### Search over pressure for a target lattice parameter a of MgAl2SnO6 (R32)

The target was a lattice parameter a of 5.133 Å, within 0.004 Å, for MgAl2SnO6 (R32), to be reached by choosing the pressure. The calculations were done with CHGNet 0.3.0 in the chgnet package. No runs were possible at settings other than 0, 4, 8 and 12 GPa.

The first run, at 0 GPa, gave 5.163 Å.

The last value was too high. The next setting, 4 GPa, was taken from the side indicated by the fact that pressure usually shortens the lattice parameters, and the run gave 5.134 Å. That value was close enough to 5.133 Å, and the search stopped there, having taken two runs.